This section records a search among 12 crystals of space group Pmmm for one with a maximum atomic spin moment of 4.12 μB, with a tolerance of 0.10 μB. Candidates are calculated one after another with PBEsol using FLEUR MaX-R8.1. All crystal structures were relaxed beforehand with LDA.

Earlier calculations provide the density of states near the Fermi level of every candidate, as listed in the following table.

| candidate | DOS within 0.2 eV of the Fermi level (states/eV per atom) |
|---|---|
| Co4Ni3Cu | 1.1 |
| Mn2FeAuO4 | 0.8 |
| FeCoNi4Pt2 | 1.2 |
| TiMn2AuO4 | 0.2 |
| FeNi2Pt | 1.0 |
| CoNi4PdPt2 | 1.3 |
| Fe2Ni2Pd3Ir | 0.9 |
| CoNi4Pt2Ru | 1.5 |
| Fe2CoNi2Pd3 | 0.6 |
| Fe2Ni2Pd3Rh | 0.8 |
| MnFe2Ni2Pd3 | 0.9 |
| Fe2CoNi | 1.5 |

Previous work on crystals of space group Pmmm shows that a higher density of states near the Fermi level usually goes with a smaller maximum atomic spin moment. Within crystals of space group Pmmm, this serves as a guide when choosing which candidate to calculate.

Beginning with FeNi2Pt, the result is 2.79 μB. The value is too low. A crystal with a lower density of states near the Fermi level is taken next, Fe2CoNi2Pd3 (0.6 states/eV per atom), and gives 2.97 μB. Too low, so the search moves to a lower density of states near the Fermi level. TiMn2AuO4, at 0.2 states/eV per atom, yields 4.18 μB. Being within the tolerance, this crystal satisfies the search, and no further candidates are examined.